For Ba3SrCu4O8 (Cm), the biaxial strain in the (010) plane is varied until the mean nearest-neighbour distance is within 0.01 Å of 2.08 Å. All runs use r2SCAN in VASP 6.6.1. Calculations are available only at 0, +1, +2 and +3 %.

The first run, at +2 %, gives 2.10 Å.

Value so far: too high. Physically, stretching a crystal usually moves its atoms apart. The search therefore moves to +1 %, with the result 2.08 Å. The result matches 2.08 Å within the tolerance. The search ends after two runs.